## Screening crystals of space group I-4 for a target lattice parameter a

The search is for a crystal among 14 crystals of space group I-4 whose lattice parameter a is 5.6282 Å within 0.0200 Å. Calculations with r2SCAN+D3(BJ) in the unnamed code are done for one candidate at a time.

The following table lists the mean atomic mass of the candidates, which is known beforehand.

| candidate | mean atomic mass (u) |
|---|---|
| ScNbS4 | 44 |
| LiIn2AgS4 | 59 |
| ScAlCuAgS4 | 46 |
| LiGa2AgSe4 | 71 |
| NbAsS4 | 49 |
| GaInAg2Se4 | 90 |
| ZnCu2GeTe4 | 97 |
| CuAg2PS4 | 55 |
| Ba2SiGeN4 | 54 |
| GaAg2BS4 | 53 |
| MgZnCd2Se4 | 79 |
| CaMgAlAgS4 | 41 |
| BaCaW2S8 | 67 |
| GaAg2BSe4 | 77 |

Earlier results for crystals of space group I-4 indicate that those with a higher mean atomic mass mostly have a larger lattice parameter a, and the choice was guided by this. For MgZnCd2Se4, taken as the first candidate, 5.9410 Å is obtained. The value is too high. A candidate with a lower mean atomic mass, CuAg2PS4 at 55 u, was calculated next and yields 5.6156 Å. This crystal meets the tolerance and is the one that was looked for.